For 10 crystals of three elements, the aim was to find one with a density of 4.895 g/cm³, within 0.300 g/cm³. The density was obtained one candidate at a time, with PET-MAD-S 1.6 in UPET. For each candidate, the mean atomic mass, which was known beforehand, is given in the following table.

```
candidate	structure	mean atomic mass (u)
In2AsP	R3m	83.9
PtSnSe4	Imma	104.9
Ta3WMo2	P4/mmm	153.1
Li2CN2	I4/mmm	10.8
AuSbS2	P3m1	95.7
Sc3InN	Pm-3m	52.7
TaInO4	Cmcm	60.0
W2MoSe9	P-3m1	97.9
TaWMo4	Cmme	124.8
Ni4Si3Ge	Pm	49.0
```

In the search, use was made of earlier results for crystals of three elements, which show that a higher density is mostly found together with a higher mean atomic mass. The search was started with AuSbS2, which gave 6.066 g/cm³. Too high a result was obtained, and the next candidate, In2AsP, was picked for its lower mean atomic mass of 83.9 u. Its result is 5.150 g/cm³. The tolerance is met, so this is the crystal that was being looked for.